The question is which of 9 crystals of space group P2_1/c has a bulk modulus of 196 GPa, within 6 GPa. The bulk modulus is calculated with PET-OMat-S in UPET, one candidate after the other.

Below is the mean nearest-neighbour distance for each candidate. These values come from earlier calculations.

```
candidate  mean nearest-neighbour distance (Å)
MnRhS4                                  2.2625
VWO4                                    1.9946
CoAgAs4                                 2.3898
PdIrGe2                                 2.4876
SrGa2As2                                2.6428
MgAs2P2                                 2.3799
NiPtAs4                                 2.4303
CrCoTe4                                 2.6270
Al2AuPt                                 2.5449
```

Earlier results for crystals of space group P2_1/c show that those with a larger mean nearest-neighbour distance mostly have a lower bulk modulus. This guides the choice. First candidate: CrCoTe4. Result: 80 GPa. Below the target, so we move to a smaller mean nearest-neighbour distance. MnRhS4 has 2.2625 Å and gives 157 GPa. The result is below the target. Next is VWO4, whose mean nearest-neighbour distance is smaller, at 1.9946 Å. It gives 205 GPa. No crystal was found. The mean nearest-neighbour distance of the wanted crystal is expected to lie between 1.9946 Å and 2.2625 Å, given the results and the rule that guided the search. None of the remaining candidates falls there. The nearest value came from VWO4: 205 GPa. The search used three runs in total.